Task: find the pressure that brings the density of ZrRu (CsCl type) to 9.73 g/cm³ (tolerance 0.02 g/cm³). Method: PBEsol, program: the unnamed code. The calculations are restricted to the settings 0, 2, 4, 6 and 8 GPa.

A first calculation at 4 GPa returns 9.65 g/cm³. With the value too low, the next setting is chosen on the side indicated by physics: pressure raises the density. This gives 8 GPa, with the result 9.82 g/cm³. Fitting a straight line to the last two runs gives roughly 5.9 GPa. The closest setting is 6 GPa, where the value is 9.73 g/cm³. The tolerance is met, so no further run is needed.